Target: a density of 4.420 g/cm³ for Si3Ge7 (R3m), give or take 0.010 g/cm³. The setting to find is the biaxial strain in the (10-10) plane. Calculations are done with PET-OMat-S in UPET 0.3.1. The available settings are -1.6, -0.8, 0, +0.8 and +1.6 %. There are no runs at any other setting.

Starting point: 0 %, which gives 4.336 g/cm³. Current value: too low. The physics says that stretching a crystal usually lowers its density, so the next setting is -0.8 %, and it yields 4.389 g/cm³. A straight line through the last two runs reaches the target at about -1.27 %. The nearest available setting is -1.6 %, which gives 4.443 g/cm³. So the target of 4.420 g/cm³ is bracketed by the neighbours -1.6 % and -0.8 %, yet both fall outside the tolerance. That ends the search with no setting found. -1.6 % is closest, giving 4.443 g/cm³. On a straight line between the two, the target would sit at about -1.26 %.